### A target density of states near the Fermi level among films that contain lanthanum

Calculations with LDA in VASP are made, candidate by candidate, to find which of 10 films that contain lanthanum reaches a density of states near the Fermi level of 0.85 states/eV per atom within 0.07 states/eV per atom. Earlier calculations give the mean nearest-neighbour distance of every candidate, as listed in the following table.

| candidate | crystal structure | film | mean nearest-neighbour distance (Å) |
|---|---|---|---|
| La2CeTe3(110) | – | 8 Å, La at the surface | 3.225 |
| LaGa3Pd(100) | I-4m2 | 8.5 Å | 2.585 |
| La2NiSi3(11-20) | P-6m2 | 8.1 Å | 2.510 |
| SrLa2Mg3Sc3Cd3(110) | – | 8 Å, La at the surface | 3.032 |
| La3Sc(0001) | P6_3/mmc | 11.3 Å | 3.335 |
| LaDyZnCd(110) | F-43m | 5.2 Å | 2.955 |
| LaPd2Sb2(100) | P4/nmm | 4.6 Å | 2.690 |
| LaNiBN(100) | P4/nmm | 3.7 Å | 1.812 |
| LaY(11-20) | WC type | 5.3 Å | 3.335 |
| LaMgSi(110) | I4_1md | 6.1 Å | 2.736 |

Earlier results for films that contain lanthanum show that those with a larger mean nearest-neighbour distance mostly have a higher density of states near the Fermi level. For films that contain lanthanum, this is used to guide the choice.

Calculation of the first candidate, SrLa2Mg3Sc3Cd3(110), yields 1.24 states/eV per atom.

As the last value lies above the target, LaMgSi(110), with a smaller mean nearest-neighbour distance of 2.736 Å, follows. It yields 0.86 states/eV per atom.

The target of 0.85 states/eV per atom is met, so this is the crystal that was looked for.